Search over biaxial strain in the (010) plane for a chosen volume per atom of Pb6SeS5 (C2/m)

At which biaxial strain in the (010) plane does the volume per atom of Pb6SeS5 (C2/m) come to 27.08 Å³, within 0.05 Å³? Calculations with PBE in VASP 6.6.1 answer this. The data set covers -1.5, -0.75, 0, +0.75 and +1.5 % and no intermediate settings.

Starting at +1.5 % gives a value of 28.12 Å³. So far the result is too high, and stretching a crystal usually gives it more volume. This points to +0.75 % as the next setting. It gives 27.86 Å³.

The last two runs, joined by a straight line, point to about -1.50 %. The nearest setting available is -1.5 %, and it gives 27.08 Å³. With the target of 27.08 Å³ met within the tolerance, the search ends.